# Pressure required for a target change in volume per atom in LaCl3 (P6_3/m)

To find the pressure giving LaCl3 (P6_3/m) a change in volume per atom of -14.65 % (tolerance 0.50 %), a series of r2SCAN calculations was run in VASP 6.6.1. Runs are limited to 2, 4, 6 and 8 GPa.

The search starts at 6 GPa, with a result of -12.10 %. The value lies above the target. To fix the direction, a further run at 2 GPa is made. It gives -4.87 %. A straight line through the last two runs reaches the target at about 7.4 GPa. The nearest available setting is 8 GPa, which gives -14.99 %. This is within the tolerance, and the search ends.